The task is to determine the uniaxial strain along y that brings the pressure of Pd (fcc) to −2.1 GPa ± 0.3 GPa, by calculations with PBEsol in the unnamed plane-wave code. The accessible settings are limited to -2.96, +0.81, +1.16 and +3.65 %.

At +0.81 %, the starting point, the result is −1.6 GPa. The current result is too high, and stretching a crystal lowers the pressure in it. This points to +3.65 % as the next setting. The run there gives −6.5 GPa.

The last two runs, joined by a straight line, meet the target near +1.10 %. Of the available settings, +1.16 % is closest. It gives −2.3 GPa. This is within the tolerance, and the search ends.